Among 10 crystals of space group P3m1, we look for an elastic constant C11 of 396.7 GPa, within 9.0 GPa, and run MACE-MPA-0 in MACE on one candidate at a time. Previous calculations supply the mean nearest-neighbour distance for each candidate, listed here.

```
candidate   mean nearest-neighbour distance (Å)
Hf3Al2MoN2                               2.3609
Mn2BeSeS2                                2.2701
Zn2TeSe                                  2.5411
ZrSi3Ge2C2                               2.1478
Al2CoAg                                  2.6124
TiSnTe                                   2.7776
Si7PbC8                                  1.9275
CdHg2Se3                                 2.7095
NiAuPdSn                                 2.5478
ZrCrSiN3                                 2.0197
```

Among crystals of space group P3m1, a larger mean nearest-neighbour distance mostly goes with a lower elastic constant C11, according to earlier results. The search uses this to pick the next candidate. For ZrCrSiN3, the first candidate, we obtain an elastic constant C11 of 292.4 GPa. The result falls short of the target. We therefore pick Si7PbC8, whose mean nearest-neighbour distance is smaller at 1.9275 Å, and obtain 393.4 GPa. With this result the search finds its crystal and stops after two runs.